This section determines, by calculation with PBE+D3(BJ) in GPAW 26.7.0, the biaxial strain in the (0001) plane that gives GaAs (wurtzite) a minimum direct gap of 0.219 eV to within 0.030 eV. At settings other than -2.4, -1.2, 0, +1.2 and +2.4 %, no runs could be done.

The first run, at 0 %, gives 0.394 eV. As the value is too high and its dependence on the setting is not yet known, a second calculation is performed at -1.2 %. It yields 0.457 eV. A straight line through the last two runs reaches the target at about +3.3 %. The nearest available setting is +2.4 %, which gives 0.155 eV. Drawing a straight line through the two most recent results gives an estimate of about +1.6 %. At the nearest available setting, +1.2 %, the value is 0.301 eV. The target of 0.219 eV falls between the results for +1.2 % and +2.4 %, two adjacent settings, and outside the tolerance of both. The result for +2.4 %, 0.155 eV, is the closer. Connecting the two results by a straight line gives about +1.9 % as the point where the target is reached.